Finding the pressure that gives NaF (rock salt) a desired Debye temperature

Here the question is at which pressure the Debye temperature of NaF (rock salt) comes to 506.00 K (within 2.00 K). Calculations with PBEsol in Quantum ESPRESSO 7.5 provide the answer. Runs are available at 0, 1.5, 3, 4.5 and 6 GPa and at no other settings.

Our first calculation was done at 1.5 GPa. It yields 492.31 K.

The result is below the target, but from one run the direction to take is unclear. A run at 4.5 GPa gives 515.39 K.

A straight line through the last two runs reaches the target at about 3.3 GPa. The nearest available setting is 3 GPa, which gives 504.78 K.

This meets the target of 506.00 K within the tolerance, which concludes the search.